## Locating a chosen volume per atom among crystals that contain lanthanum

The task is to find, among 13 crystals that contain lanthanum, one whose volume per atom is 24.3 Å³ within 0.7 Å³. Candidates are calculated one by one with PET-MAD-S 1.6, using UPET.

For every candidate the mean atomic mass is known in advance. The values are given below.

```
candidate            mean atomic mass (u)
LaI3 (P6_3/m)                       129.9
LaAlHg2 (Heusler)                   141.8
LaOF (R-3m)                          58.0
La3Si7 (Cmmm)                        61.3
LaSe (rock salt)                    108.9
LiLaW2S8 (I-4)                       64.2
NaLaZr2O6 (Fm-3m)                    44.0
La2SbClF2 (P4mm)                     78.8
LaWB4 (Cmmm)                         61.0
LaMg (CsCl type)                     81.6
La2Au3Sb (Pmm2)                     165.1
La2AgAu4Pb (R-3m)                   172.6
La3Sc3Zn2C2 (P-4m2)                  70.6
```

Previous results for crystals that contain lanthanum indicate that a higher mean atomic mass mostly comes with a larger volume per atom. Candidates are chosen with this in mind. The search starts with LaOF. Its volume per atom is 15.9 Å³. With the last value too low, LaSe is taken next, as its mean atomic mass (108.9 u) is higher. The calculation yields 28.4 Å³. Fitting a straight line to the last two results gives about 92.2 u as the mean atomic mass for the target. With 81.6 u, LaMg is the nearest candidate left, and it comes out at 31.6 Å³. Here the rule of thumb fails, as the value for LaMg has moved away from the target. Other factors besides the mean atomic mass must play a part, and further candidates are needed. Since the value exceeds the target, the search moves to La3Si7, whose mean atomic mass of 61.3 u is lower. Its result is 22.0 Å³. Drawing a straight line through the last two points, one expects the target at a mean atomic mass of roughly 66.2 u. The nearest remaining crystal is LiLaW2S8, with 64.2 u, which yields 23.8 Å³. This crystal is the one sought, and the search ends after five runs.